The question is which of 10 crystals of space group P-6m2 reaches a volume per atom of 28.9 Å³, within 0.6 Å³. Candidates are calculated one after another using r2SCAN+D3(BJ) in GPAW.

Each candidate is listed with its mean atomic mass, which is already known.

```
candidate   mean atomic mass (u)
BaAlSi                     64.13
In2SeS                     85.17
Ga2SeS                     62.62
B4AsN3                     20.02
B4SbN3                     25.88
In4Se3S                    91.03
Al2SeS                     41.25
CaPbO2                     69.82
NbTlTe2Se2                118.40
Zn2PH                      40.69
```

Earlier results for crystals of space group P-6m2 show that those with a higher mean atomic mass mostly have a larger volume per atom. This guides the choice. The search begins with B4AsN3, whose volume per atom is 11.4 Å³. Since the value is too low, In4Se3S is tried next for its higher mean atomic mass of 91.03 u. It gives 28.6 Å³. Close enough to 28.9 Å³, so this crystal is the one looked for.